Finding the biaxial strain in the (0001) plane that gives Zr3NbC4 (R-3m) a target density

This search looks for the biaxial strain in the (0001) plane that brings the density of Zr3NbC4 (R-3m) to 6.757 g/cm³ within 0.007 g/cm³, using VASP 6.6.1 with PBE. The set of settings that can be run is fixed to -0.5, 0, +0.5 and +1 %.

We start at 0 % and get 6.849 g/cm³. The current result is too high. It is known that stretching a crystal usually lowers its density, so the search continues with +0.5 %. This gives 6.801 g/cm³.

Drawing a straight line through the last two points puts the target near +0.96 %. We run at +1 %, the closest setting we can use, and get 6.753 g/cm³. This meets the target within the tolerance. The search took three runs in total.